It is to be found which of 11 crystals that contain molybdenum reaches a minimum direct gap of 0.76 eV to within 0.09 eV. For this, r2SCAN+rVV10 calculations in VASP 6.6.1 are run on one candidate at a time.

Values of volume per atom from earlier calculations are given below for each candidate.

```
candidate           volume per atom (Å³)
MoO3 (Pnma)                       12.305
Mo4Te7Se (Pm)                     25.169
W3MoO8 (P-6m2)                    11.361
Mo2Se3S (P3m1)                    19.996
CdMoTeO6 (P-42_1m)                13.839
CrMoO6 (Amm2)                     13.831
W3MoTe8 (Imm2)                    25.819
W2Mo2Te5Se3 (P3m1)                23.751
Hg2MoO4 (C2/c)                    16.085
WMoO6 (Pmn2_1)                    12.257
WMo3Te6S2 (Imm2)                  24.101
```

Among crystals that contain molybdenum, a larger volume per atom has mostly been found together with a smaller minimum direct gap in earlier results. The choice of the next candidate is guided by this. A first calculation was made for Hg2MoO4, giving 1.94 eV. The last result lies above the target, which points to a crystal with a larger volume per atom. WMo3Te6S2, at 24.101 Å³, produces 0.64 eV. According to a straight line through the last two results, a volume per atom of about 23.361 Å³ is needed. The nearest remaining candidate, W2Mo2Te5Se3 (23.751 Å³), gave 0.78 eV. With this result, the crystal sought is identified, and the search is stopped.